What we want is the strain along [010] under uniaxial stress at which Fe6Ru (C2/m) has a mean nearest-neighbour distance of 2.4105 Å, give or take 0.0006 Å. To find it, we run PBEsol calculations in VASP. Before guessing, remember that the setting can only be -1.5, 0, +1.5 and +3 %, because those are the runs we are able to do.

The first run, at 0 %, gives 2.4217 Å. Since the value is above the target and one run doesn't show the direction, we add a second run at +3 %, which gives 2.4109 Å. Close enough to 2.4105 Å, and the search ends after two runs.